At which biaxial strain in the (110) plane does the in-plane stress of Cs2SnPbBr6 (P4/mmm) reach 0.71 GPa, within 0.07 GPa? Calculations with PBE in VASP answer this. The calculations can be done at -2.4, -1.2, +1.2 and +2.4 % only.

We start at -2.4 %. The result is -0.83 GPa. The current result is too low. Because more stretching needs more tensile stress, the search turned to +1.2 %, which gave 0.35 GPa. A straight line through the last two runs reaches the target at about +2.3 %. The nearest available setting is +2.4 %. It gives 0.66 GPa. This matches the target within the tolerance, so the search ends after three runs.